Finding a crystal with a target transverse speed of sound among crystals that contain silicon

We searched 12 crystals that contain silicon for one with a transverse speed of sound of 2.45 km/s, to within 0.10 km/s. Candidates were calculated one after the other with PET-OMAD-S in UPET.

For each candidate, the mean nearest-neighbour distance is already known from earlier calculations, as listed below.

| candidate | structure | mean nearest-neighbour distance (Å) |
|---|---|---|
| Si2Ge3SnC6 | Cm | 1.93 |
| Ta4V6SiGe | P-3m1 | 2.57 |
| Li2SiO3 | Cmc2_1 | 1.72 |
| SiGe9 | I-4m2 | 2.44 |
| RuWSi2 | Heusler | 2.58 |
| ZnHgSiS4 | I-4 | 2.23 |
| Si3Ge9Sn4 | P3m1 | 2.48 |
| ZrPd4Si | P-6 | 2.57 |
| ZnSiN2 | P3m1 | 1.78 |
| MoSiN2 | R-3m | 2.00 |
| MgSiSe3 | R-3 | 2.49 |
| SrSi | Cmcm | 2.84 |

For crystals that contain silicon, earlier results indicate that the transverse speed of sound is mostly lower where the mean nearest-neighbour distance is larger. The choice of candidates follows this trend. A first calculation for MoSiN2 gives 5.63 km/s. Too high a value calls for a larger mean nearest-neighbour distance. The next candidate is RuWSi2, at 2.58 Å, and it gives 2.51 km/s. The search is complete: this is the crystal being looked for.